# Which of the crystals of space group I4mm has the wanted Fermi velocity

There are 10 crystals of space group I4mm to choose from. The aim is a Fermi velocity of 4.73 ×10⁵ m/s, within 0.40 ×10⁵ m/s. Candidates are calculated one after the other with PBE in VASP 6.6.1.

Each candidate's volume per atom is available from earlier calculations. These values appear in the table that follows.

| candidate | volume per atom (Å³) |
|---|---|
| SnAs | 25.60 |
| VWSi | 14.02 |
| SnP | 22.73 |
| AlWBi | 18.94 |
| TaNbMo | 17.33 |
| NiWGe | 14.06 |
| VWGe | 14.73 |
| NiCuRu | 12.35 |
| SnSb | 31.07 |
| AlNiAg | 14.18 |

For crystals of space group I4mm, earlier results indicate that the volume per atom and the Fermi velocity tend to rise together. This informs which candidate to try.

A first calculation, for NiWGe, gives a Fermi velocity of 2.99 ×10⁵ m/s. The value is too low. A larger volume per atom is called for, so TaNbMo comes next (17.33 Å³). The result is 4.98 ×10⁵ m/s. The search is complete after two runs. This is the crystal sought.